## Solution: tuning the minimum direct gap of ZrSnPb2O6 (Pmm2) through the biaxial strain in the (001) plane

The task is to find the biaxial strain in the (001) plane that brings the minimum direct gap of ZrSnPb2O6 (Pmm2) to 2.282 eV within 0.005 eV. I use optB88-vdW in VASP for each run. The structures used here had already been relaxed with PBE. I can only carry out calculations at -1, -0.5, 0, +0.5 and +1 % and at no other setting.

At 0 % I obtain 2.253 eV.

Since the result is too low and a single run shows no direction, I add a run at +0.5 %. It yields 2.222 eV.

A straight line through the last two runs reaches the target at about -0.47 %. The nearest available setting is -0.5 %, which gives 2.279 eV.

This is within the tolerance, so the search ends here after three runs.

For reference, here are all the runs described above, in the order they were carried out.

```
strain (%)  minimum direct gap (eV)
0                             2.253
0.5                           2.222
-0.5                          2.279
```